Goal: a density of 6.209 g/cm³ (within 0.010 g/cm³) for TeO2 (P4_12_12), to be reached by adjusting the strain along [110] under uniaxial stress. All runs used PBEsol in GPAW. Only the settings -3.6, -2.4, -1.2 and 0 % were available for runs.

Run 1 was made at -3.6 % and gave 6.352 g/cm³. Since the value was too high and stretching a crystal usually lowers its density, the setting was moved to -1.2 %. That run gave 6.210 g/cm³. The search ended here, since the result was inside the tolerance. Total: two runs.